The target was a mean nearest-neighbour distance of 2.7544 Å, within 0.0400 Å, among 10 crystals that contain sodium. Calculations used PBE+D3(BJ) in SIESTA, one candidate at a time. The candidates and their known mean atomic masses are listed below.

| candidate | structure | mean atomic mass (u) |
|---|---|---|
| Na6BiSb | P-6m2 | 58.59 |
| NaAgGeS3 | P2_1 | 49.95 |
| BaNaSrClO6 | F-43m | 37.94 |
| Ba2NaClO6 | Fm-3m | 42.91 |
| NaBr | rock salt | 51.45 |
| Na2CuBr3 | P-3m1 | 58.21 |
| Na2Sb2TeSe3 | Pm | 81.75 |
| NaMgAs | P4/nmm | 40.74 |
| NaLi3Br4 | Pm-3m | 45.43 |
| Na2SeO4 | Fddd | 26.99 |

Earlier results for crystals that contain sodium showed that those with a higher mean atomic mass mostly had a larger mean nearest-neighbour distance. This trend guided the choice of candidates.

The first candidate was NaBr, with a calculated mean nearest-neighbour distance of 2.9571 Å. The result lay above the target. The next candidate, NaLi3Br4, had a lower mean atomic mass (45.43 u) and gave 2.7790 Å. With this result inside the tolerance, the crystal was identified and no further candidates were examined. The search used two runs.